Suppose we want the density of ThLaRu6B4 (P6/mmm) to be 10.31 g/cm³, within 0.02 g/cm³. At which biaxial strain in the (10-10) plane does this happen? We find out through calculations with MACE-MPA-0, run in MACE. Only -3, -2, -1 and 0 % are available as settings for the runs, and any answer must be chosen from among them.

At 0 %, the starting point of the search, the result is 10.14 g/cm³. Because the current value is too low, we need to push it the other way. Here a basic physical fact helps: stretching a crystal usually lowers its density. Following it, we choose −2 % and obtain 10.36 g/cm³. Because the target is somewhere between the values at −2 % and 0 %, the next step is −1 %, which yields 10.25 g/cm³. No setting hits the target 10.31 g/cm³ within the tolerance. It lies between the results for −2 % and −1 %, two neighbouring settings, and −2 % is the nearer of them, with 10.36 g/cm³. A straight line between those two results would meet the target at about −1.5 %.

Before moving on, let us collect the runs we have just described in one table, keeping the order in which they were done.

```
strain (%)  density (g/cm³)
0                     10.14
−2                    10.36
−1                    10.25
```